## Determination of the biaxial strain in the (001) plane that sets the density of TiO2 (P4_2/mnm)

This search looks for the biaxial strain in the (001) plane that gives TiO2 (P4_2/mnm) a density of 4.304 g/cm³, allowing 0.009 g/cm³. All runs are done in LAMMPS with Buckingham. The settings at which a run can be performed are -1.5, -0.75, 0, +0.75 and +1.5 %, and no intermediate values are available.

The first run, at 0 %, gives 4.367 g/cm³. So far the result is too high. It is known that stretching a crystal usually lowers its density. The next setting is therefore +1.5 %, and it yields 4.279 g/cm³. By a linear estimate through the last two points, the target lies at about +1.07 %. The next run uses +0.75 % and yields 4.324 g/cm³. No available setting meets the target. The neighbouring settings +0.75 % and +1.5 % give results on either side of 4.304 g/cm³, both outside the tolerance. Closest is +0.75 %, with 4.324 g/cm³. Linear interpolation between the two places the target at about +1.08 %.